### Search for a target Fermi velocity among crystals that contain tellurium

Among 8 crystals that contain tellurium, a crystal is sought whose Fermi velocity equals 5.40 ×10⁵ m/s, within 0.20 ×10⁵ m/s. Each candidate is calculated in turn with LDA in Elk. The crystal structures were relaxed beforehand with r2SCAN.

Each candidate's mean atomic mass, known beforehand, is given in the following table.

| candidate | structure | mean atomic mass (u) |
|---|---|---|
| Cd2TeS | P4/mmm | 96.12 |
| NiTe2 | CdI2 type | 104.63 |
| YTe | rock salt | 108.25 |
| PtTe | NiAs type | 161.34 |
| AsTe2 | CdI2 type | 110.04 |
| FeTe | NiAs type | 91.72 |
| PdTe | NiAs type | 117.01 |
| ZnPtTeSe | P4/mmm | 116.76 |

Previous results show a trend within crystals that contain tellurium: a higher mean atomic mass mostly goes with a higher Fermi velocity. The search uses this to choose.

The first candidate is ZnPtTeSe, with a calculated Fermi velocity of 9.53 ×10⁵ m/s. Since the result exceeds the target, the next candidate is FeTe, with a lower mean atomic mass of 91.72 u. Its result is 2.71 ×10⁵ m/s. From a straight line through the two latest points, a mean atomic mass of about 101.60 u is expected to meet the target. Next comes NiTe2, whose mean atomic mass of 104.63 u is the closest available, with a result of 5.40 ×10⁵ m/s. With this value inside the tolerance, the search is complete after three runs.